Screening crystals of space group Cmm2 for a target band gap

Which of 14 crystals of space group Cmm2 has a band gap of 2.416 eV, within 0.090 eV? The band gap is calculated with LDA in SIESTA 5.4.2, one candidate at a time. Structures had been relaxed with PBEsol before these calculations.

Known mean atomic mass of the candidates:

```
candidate    mean atomic mass (u)
Zr2GeSnO8                      42
Nb2GeSnO8                      42
HfGe2SnO8                      48
TaCu3Se2S2                     74
YScSi3N4O3                     27
Ti2GeSnO8                      35
Hf2TiSiO8                      47
Na2Cd3Se2S2                    67
Ba2SrTi3O9                     43
Hf2NbVO8                       52
Si2GeSnO8                      31
TaW                           182
HfSiSn2O8                      48
Sc3In5N8                       51
```

For crystals of space group Cmm2, earlier results link a higher mean atomic mass mostly to a smaller band gap. The search uses this to choose candidates.

The first candidate is Ti2GeSnO8, with a band gap of 1.397 eV.

Since the value is too low, the search moves to a lower mean atomic mass: YScSi3N4O3 (27 u), giving 2.388 eV.

With the result inside the tolerance of the target, this crystal is the one sought. The search took two runs.